### Search for a target volume per atom among crystals that contain tin

This section identifies which of 9 crystals that contain tin has a volume per atom of 15.232 Å³, within 0.600 Å³. The volume per atom is calculated for one candidate at a time with MACE-MPA-0+D3(BJ) in MACE 0.3.16.

The mean atomic mass of each candidate is already known and is listed below.

| candidate | mean atomic mass (u) |
|---|---|
| Na2MgSn (P6_3/mmc) | 47.2 |
| Na4Zn2GeSnO8 (P-1) | 33.9 |
| KLaHfSnO6 (P4/mmm) | 57.1 |
| Ba2ZrHf3Sn2O12 (Cm) | 66.5 |
| Ce2CdSnO6 (R3) | 60.7 |
| SnBr4 (I4/mmm) | 87.7 |
| Ba3Ti2SnO9 (Amm2) | 51.4 |
| BaCaHfSnO6 (I-4) | 57.1 |
| GeSnO4 (Cmmm) | 42.6 |

Earlier results for crystals that contain tin show that those with a higher mean atomic mass mostly have a larger volume per atom. This trend guides the choice of candidates.

The search begins with GeSnO4, whose volume per atom comes out as 10.948 Å³. The value lies below the target. The search therefore moves to Ba3Ti2SnO9, with a higher mean atomic mass of 51.4 u, and obtains 13.546 Å³. A result below the target calls for a crystal with a higher mean atomic mass. The next candidate, KLaHfSnO6 (57.1 u), gives 13.680 Å³. Since the result is too low, Ce2CdSnO6 is chosen next for its higher mean atomic mass (60.7 u). Its calculation yields 15.384 Å³. This crystal is therefore the one sought, and the search ends.